# Searching crystals that contain mercury for a target shear modulus

The task: find one of 9 crystals that contain mercury whose shear modulus is 17.4 GPa, within 0.1 GPa. We calculate candidates one by one with PBEsol in VASP 6.6.1. Earlier work gives us the mean nearest-neighbour distance for all candidates. The table collects them.

```
candidate   structure  mean nearest-neighbour distance (Å)
Hg4Se3S         P-43m                               2.6003
ZnHg2Te3        I-4m2                               2.7325
Cd3HgTeSe3       P3m1                               2.6652
MgHgSe2          P3m1                               2.6014
Hg4Te3Se         P3m1                               2.7612
NaLiHgTe2       P-4m2                               2.8967
Cd3HgS4            Cm                               2.5281
Mg3HgS4         P-4m2                               2.4578
Hg5Se2S3        I-4m2                               2.5856
```

Earlier results for crystals that contain mercury show that those with a larger mean nearest-neighbour distance mostly have a lower shear modulus. We use this to guide the choice. The search begins with NaLiHgTe2, at a shear modulus of 11.4 GPa. The value falls short. We choose Mg3HgS4, whose mean nearest-neighbour distance of 2.4578 Å is smaller. The calculation yields 17.3 GPa. So this crystal is the one we want. The search ends.